In this example we search 16 films with (100) faces for one with an ionisation energy of 8.94 eV, within 0.20 eV. Each candidate's ionisation energy is calculated in turn with PBE in GPAW 26.7.0. Here is the band gap of each candidate, as found in earlier calculations.

```
candidate        crystal structure                    film  band gap (eV)
In4SeS5(100)                    C2                   9.7 Å          0.822
In2Se3(100)                   Imm2                   8.3 Å          1.525
GaPO4(100)                     I-4                  10.0 Å          3.154
TiBrCl(100)                 P4/nmm                   6.9 Å          0.597
ZnAg2SiSe4(100)                I-4                   6.0 Å          1.604
AlIn2AsP2(100)                Imm2                   8.3 Å          1.452
Na4AgCl5(100)                 Immm                   6.0 Å          1.521
MgGeN2(100)                 Pna2_1                   8.3 Å          1.268
Li3PS4(100)                  I-42m                   5.6 Å          2.678
SiGe5(100)                   I-4m2         8.1 Å, H-capped          1.029
Pb3SeS2(100)                  C2/m                  12.9 Å          1.002
BaGaCuP2(100)                I-4m2                   4.0 Å          0.478
Sr2MgB2O6(100)                C2/m                  12.0 Å          3.265
Al2GaAs3(100)                 Imm2                   8.1 Å          1.151
ZrO2(100)                 P4_2/nmc                   9.0 Å          2.878
MgZnF4(100)                      –  13 Å, F at the surface          4.338
```

Earlier results for films with (100) faces show that those with a larger band gap mostly have a higher ionisation energy. We use this to guide our choice. The first candidate is Sr2MgB2O6(100). Its ionisation energy comes out as 4.40 eV. We are below the target, so we go to MgZnF4(100), whose band gap is larger at 4.338 eV. This gives 8.98 eV. With 8.98 eV, MgZnF4(100) is close enough to 8.94 eV, so we can stop here.